The aim was to find the strain along [100] under uniaxial stress at which the volume per atom of AlAgTe2 (I-42d) reached 30.18 Å³, within 0.01 Å³. This was answered with PET-OMAD-S calculations in UPET 0.3.1. Only the settings -1.5, 0, +1.5 and +3 % were available for the runs.

The search began at 0 %, which gave 30.02 Å³. Because stretching a crystal usually gives it more volume and the value so far was too low, the setting +1.5 % was tried next. It gave 30.10 Å³. A straight line through the last two runs reached the target at about +3.0 %. The nearest setting available, +3 %, gave 30.18 Å³. The value lay within the tolerance, which ended the search.